## Tuning the minimum optical phonon frequency of NiP2 (C2/c) by biaxial strain in the (100) plane

Calculations with PBEsol in VASP were used to determine at which biaxial strain in the (100) plane the minimum optical phonon frequency of NiP2 (C2/c) came to 95.1 cm⁻¹, within 0.5 cm⁻¹. Runs could be performed only at -1.6, -0.8, 0, +0.8 and +1.6 %.

Starting at 0 %, the first result was 98.1 cm⁻¹.

The value was too high. Since one run alone did not show which way to go, a second run followed at +0.8 %, giving 100.5 cm⁻¹.

A linear estimate from the last two runs put the target at about -1.00 %, so the next run was made at the nearest available setting, -0.8 %. It gave 95.0 cm⁻¹.

That value was close enough to 95.1 cm⁻¹, and no further runs were made. In total the search took three runs.